For SrTiO3 (P4mm), the biaxial strain in the (001) plane is sought that gives a maximum zone-centre phonon frequency without LO shift of 535.8 cm⁻¹ to within 0.8 cm⁻¹. Each setting is evaluated with PBEsol in Quantum ESPRESSO. Calculations are available only at -0.8, 0, +0.8 and +1.6 %, so the question can be answered only for these settings.

Starting at 0 %, the calculation returns 546.4 cm⁻¹. This is above the target, and a single run does not show in which direction to move, so a second run is made at +1.6 %. It gives 535.7 cm⁻¹.

The result is close enough to the target value of 535.8 cm⁻¹, so the search ends after two runs. Between the runs, interpolation gives about +1.585 % as the setting for exactly 535.8 cm⁻¹.